The aim is to find the strain along [100] under uniaxial stress that brings the mean nearest-neighbour distance of ZrTi2Si2Ge (Cmmm) to 2.606 Å within 0.001 Å, using rSCAN calculations performed in VASP. The available runs are restricted to the settings -0.75, 0, +0.75 and +1.5 %.

The initial run is made at 0 % and gives 2.612 Å. As the current value is too high and stretching a crystal usually moves its atoms apart, the search moves to -0.75 %. The result there is 2.606 Å. This lies within the tolerance, and the search is complete after two runs.